The target is a mean nearest-neighbour distance of 2.039 Å ± 0.001 Å for HfNbO4 (P-4m2). The required strain along [001] under uniaxial stress is found from PBEsol runs in VASP. Calculations are available only at 0, +1.2, +2.4 and +3.6 %.

Starting at 0 % gives 2.048 Å. The first run, at an extreme setting, gave a value too high, so only settings on one side remain. +1.2 % is next and gives 2.043 Å. The last two results, joined by a straight line, meet the target near +2.2 %. At +2.4 %, the closest available setting, the value is 2.037 Å. Between the adjacent settings +1.2 % and +2.4 %, the result crosses the target of 2.039 Å without either falling within tolerance. +2.4 % is closest, with 2.037 Å. Linear interpolation gives about +2.0 %.